For Zn5CdS6 (Cm), we need the biaxial strain in the (100) plane at which its minimum direct gap comes to 1.728 eV within 0.009 eV. We find it with PBE runs in GPAW. Any run has to use one of 0, +0.8, +1.6 and +2.4 %.

At 0 %, the first result is 1.759 eV.

Starting from an extreme setting left just one direction open once the first value proved too high. Next in line is +1.6 %, which yields 1.660 eV.

A straight line through the last two runs reaches the target at about +0.50 %. The nearest available setting is +0.8 %, which gives 1.734 eV.

This lies within the tolerance of the target, so the search ends after three runs.